**The maximum zone-centre phonon frequency without LO shift of crystals of three elements and the search for a target value**

The task here is to find, among 9 crystals of three elements, a crystal whose maximum zone-centre phonon frequency without LO shift is 686.4 cm⁻¹ within 20.0 cm⁻¹. Each candidate is calculated in turn with MACE-MPA-0 in MACE. For each candidate, the bulk modulus is already known from earlier calculations, and we list it below.

| candidate | structure | bulk modulus (GPa) |
|---|---|---|
| ZrAl2O5 | Cmcm | 153.2 |
| Ta3AlC4 | C2/m | 324.7 |
| Sc2Ni3S2 | R-3m | 86.7 |
| Ni3PdGe4 | P2_1/m | 120.3 |
| Y2Te2O | P-6m2 | 50.1 |
| Sr3SiO | Pm-3m | 45.1 |
| Mn5CdSe6 | C2/m | 58.6 |
| Ta3NbO8 | P4/mmm | 301.4 |
| ScNiAs | half-Heusler | 134.8 |

To guide the choice, we rely on earlier results for crystals of three elements: in these, a higher bulk modulus is mostly found together with a higher maximum zone-centre phonon frequency without LO shift. Starting with Sr3SiO, we obtain a maximum zone-centre phonon frequency without LO shift of 249.7 cm⁻¹. The result lies below the target, and we therefore turn to a crystal with a higher bulk modulus: Ta3NbO8, whose bulk modulus is 301.4 GPa. It gives 576.6 cm⁻¹. This is too low, so the next candidate should have a higher bulk modulus. We take Ta3AlC4, with a bulk modulus of 324.7 GPa, and obtain 676.1 cm⁻¹. This crystal therefore meets the target of 686.4 cm⁻¹ within the tolerance, and the search ends after three runs.